Identifying a crystal with the required volume per atom from among crystals that contain gallium

We require a crystal, from 14 crystals that contain gallium, whose volume per atom is 33.33 Å³ (tolerance 0.70 Å³). Each candidate is calculated in turn with UPET at the PET-OMAD-S level.

Each candidate's mean atomic mass is known in advance, as shown here.

```
candidate	structure	mean atomic mass (u)
AlGa2In2P5	Cm	55
Li2GaIr	F-43m	69
Ga4AsP3	Cm	56
Al2GaSb3	I-4m2	81
Li3Ga2	R-3m	32
HfGa2	I4_1/amd	106
AlGaIn6Sb4As4	Pm	98
GaIn3Sb4	P3m1	113
Al2Ga3As2P3	Cm	51
CsGaCuAs2	P-4m2	83
Ga8Sb3As5	Cm	81
GaBiH6	Fm-3m	36
Ga2InAs3	Cm	80
Ga3AlN4	Cm	37
```

Among crystals that contain gallium, a higher mean atomic mass has generally gone with a larger volume per atom in earlier results, and the search is steered accordingly. Starting with Al2GaSb3, the volume per atom comes out at 28.93 Å³. Next comes AlGaIn6Sb4As4, chosen for its higher mean atomic mass of 98 u because the last result was too low, and it yields 29.89 Å³. This is below the target, so a crystal with a higher mean atomic mass was chosen next: GaIn3Sb4, whose mean atomic mass is 113 u. It gives 33.07 Å³. This crystal fits the target, and the search stops here.